Task: find which of 13 crystals of four elements has an effective hole mass of 6.6 mₑ, within 0.1 mₑ. The effective hole mass is calculated for one candidate at a time, with PBEsol in SIESTA. Geometry relaxation was done with a different method, r2SCAN, before these calculations. Earlier calculations give the minimum direct gap of each candidate:

| candidate | structure | minimum direct gap (eV) |
|---|---|---|
| Al2Ga6AsP7 | P3m1 | 1.292 |
| Sc2GaIn2N5 | R3m | 1.357 |
| MgTaNbO6 | P-42_1m | 2.359 |
| NaZnBO3 | C2/c | 3.068 |
| Sc2AlIn2N5 | R3m | 1.476 |
| Hf2TiSiO8 | Cmm2 | 2.009 |
| MgPbSeS | P-6m2 | 1.026 |
| ZrHf2SiO8 | Cmm2 | 2.460 |
| Hf2SiSnO8 | Pmmm | 1.806 |
| Sc2NbSbO8 | Cm | 3.388 |
| Mg4Hg2SeS5 | P3m1 | 0.572 |
| Mg2GeSnP4 | I-4 | 1.540 |
| LiLaTi2O6 | I-42m | 2.045 |

Earlier results for crystals of four elements show that a larger minimum direct gap mostly goes with a larger effective hole mass. This guides the choice.

1. Run 1 is LiLaTi2O6. The effective hole mass comes out at 2.2 mₑ.
2. Too low. Next is a crystal with a larger minimum direct gap: NaZnBO3, at 3.068 eV. It gives 1.4 mₑ.
3. NaZnBO3 went the wrong way. So the minimum direct gap is not all that counts. We go on. Since we are below the target, we move to a larger minimum direct gap. Sc2NbSbO8, at 3.388 eV, gives 6.6 mₑ.

That matches the target of 6.6 mₑ. This is the crystal sought.